The in-plane stress of HfTi3N4 (C2/m) is to be brought to 4.085 GPa, within 0.900 GPa, by choice of the biaxial strain in the (100) plane. Runs at several settings are calculated with GFN1-xTB in tblite 0.8.0. The runs are restricted to -2.4, -1.2, +1.2 and +2.4 %.

A starting run at -2.4 % yields -10.107 GPa. Because more stretching needs more tensile stress, a value that is too low indicates on which side the next setting should lie. The setting -1.2 % was taken and yielded -4.753 GPa.

The linear estimate from the last two runs is about +0.8 %. At +1.2 %, the closest setting available, 4.240 GPa is obtained. The result lies close enough to the target, and no further runs are needed. In total, three runs were made.